Finding the share of Br replaced by I that gives Li4H8Br3ClO4 (Pm) a chosen lattice parameter b

At which share of Br replaced by I does the lattice parameter b of Li4H8Br3ClO4 (Pm) come to 7.7827 Å, within 0.0200 Å? The following runs with PBEsol in VASP 6.6.1 settle this. In this workflow the setting can take the values 0, 33.3, 66.7 and 100 % and nothing in between.

The first run, at 0 %, gives 7.6967 Å. Since the first run already sat at one end of the range and fell short, the search can only continue in one direction. The next run uses 66.7 % and returns 7.8800 Å.

A straight line through the last two runs reaches the target at about 31 %. The nearest setting available is 33.3 %, which gives 7.7826 Å. Since this is close enough to 7.7827 Å, within the tolerance, no further runs are needed. The search took three runs in total.

All runs described so far are summarized below, listed in the order they were performed.

| share replaced (%) | b (Å) |
|---|---|
| 0 | 7.6967 |
| 66.7 | 7.8800 |
| 33.3 | 7.7826 |